The question was at which pressure the lattice parameter c of ScAgC2 (P4/nmm) reaches 7.86 Å, within 0.01 Å. It was answered by calculations with PET-MAD-S 1.6 in UPET 0.3.1. No runs can be made at settings other than 0, 2, 4 and 6 GPa.

A value of 7.94 Å was obtained from the first run, at 0 GPa.

It is known that pressure usually shortens the lattice parameters. With the current value too high, the search was therefore moved to 4 GPa, where 7.85 Å was found.

The search was finished after two runs: at 4 GPa, 7.85 Å was obtained, which meets the target of 7.86 Å.